Which of 10 crystals that contain silicon has a Young's modulus of 79 GPa, within 6 GPa? To find out, the Young's modulus was calculated for one candidate after another with PET-OMat-S in UPET. The following table shows the volume per atom of each candidate, which was obtained in earlier calculations.

\begin{tabular}{lrr}
\hline
candidate & structure & volume per atom (Å³) \\
\hline
Si2SnPb5 & P3m1 & 36.01 \\
TiCoNiSi6 & I4mm & 14.25 \\
Ta4Si3Ge & Pmmm & 16.16 \\
SiGe6Sn5 & P31m & 28.43 \\
SiGe4Sn3 & P-43m & 27.81 \\
Ta3Co2NiSi3 & P3m1 & 15.18 \\
Ta3Ir4MoSi4 & Pm & 14.79 \\
Ga2SiSe & I-42d & 23.99 \\
Nb8Ni2SiSb & P422 & 17.12 \\
MgAg2SiS4 & Pmn2\_1 & 22.08 \\
\hline
\end{tabular}

Among crystals that contain silicon, previous results show that the Young's modulus is mostly lower where the volume per atom is larger, so the choice was guided by the volume per atom. The calculation for Nb8Ni2SiSb, the first candidate, gives 189 GPa. Since the result is too high, I moved to SiGe4Sn3, whose volume per atom is larger at 27.81 Å³, and this gives 76 GPa. This is close enough to 79 GPa to meet the tolerance, so this crystal is the one that was wanted.